Finding the pressure that gives La2CoNi (R3m) the volume per atom we want

For La2CoNi (R3m), we look for the pressure that brings the volume per atom to 23.502 Å³, within 0.200 Å³. Each run uses rev-vdW-DF2 in CP2K. The runs are limited to 0, 2, 4 and 6 GPa, and nothing in between.

Our first try is at 0 GPa, and it comes out at 25.376 Å³. Right now we are too high. Here the physics helps: pressure lowers the volume per atom. That points us to 4 GPa, which gives 23.117 Å³. The target falls between what we get at 0 GPa and at 4 GPa. We try 2 GPa, in between, and it gives 24.134 Å³. The target of 23.502 Å³ falls between the results for 2 GPa and 4 GPa, two neighbouring settings, but neither result lands within the tolerance. The closer one is 4 GPa, at 23.117 Å³. If we draw a straight line between the two results, it reaches 23.502 Å³ at about 3.2 GPa.